Task: find the biaxial strain in the (0001) plane at which the minimum optical phonon frequency of K2GeF6 (P-3m1) reaches 69 cm⁻¹, within 2 cm⁻¹. We answer this with PBEsol calculations in VASP. The available settings are -1.2, 0, +1.2 and +2.4 %. No other values can be used.

At 0 %, the first run gives 75 cm⁻¹.

This is too high. One run does not show which way to go. So we make a second run at −1.2 %. It gives 77 cm⁻¹.

That was the wrong direction. The next run is at +2.4 %, on the other side. It gives 53 cm⁻¹.

Between 0 % and +2.4 % the target must be crossed. So the next run is at +1.2 %. This gives 64 cm⁻¹.

We stop here. The target of 69 cm⁻¹ lies between the values from 0 % and +1.2 %, and no setting lies between them. Both values are outside the tolerance. +1.2 % comes closest with 64 cm⁻¹. Interpolation gives an estimate of about +0.7 %.

All runs are collected in the following table, in the order in which they were made.

| strain (%) | min. optical phonon at Γ (cm⁻¹) |
|---|---|
| 0 | 75 |
| −1.2 | 77 |
| 2.4 | 53 |
| 1.2 | 64 |